For Ga2InAs3 (Imm2), we search for the biaxial strain in the (010) plane at which the density equals 5.473 g/cm³ within 0.006 g/cm³. All runs use PBEsol in the unnamed code. Only -0.5, 0, +0.5 and +1 % are available as settings for the runs.

The search begins at 0 %, which gives 5.439 g/cm³.

The current result is too low. We use the fact that stretching a crystal usually lowers its density and choose -0.5 % as the next setting. This run gives 5.477 g/cm³. We accept this result, since it falls within the tolerance around the target 5.473 g/cm³. The search ends after two runs.